Calculations with PET-MAD-S 1.6 in UPET are used to find the pressure at which the lattice parameter c of Nb5CN4 (R-3m) comes to 38.175 Å, within 0.040 Å. The available runs cover 0, 5, 10 and 20 GPa and nothing in between.

At 0 GPa, the first calculation yields 38.498 Å. So far the result is too high, and pressure usually shortens the lattice parameters. That points the search toward 10 GPa, where the value becomes 38.065 Å.

The target lies between the results at 0 GPa and 10 GPa, so the next run goes to 5 GPa, between the two. It gives 38.272 Å. Between 5 GPa and 10 GPa, neighbours among the available settings, the results bracket the target of 38.175 Å without either landing inside the tolerance. 5 GPa comes closest, at 38.272 Å. Linear interpolation places the target at about 7.3 GPa.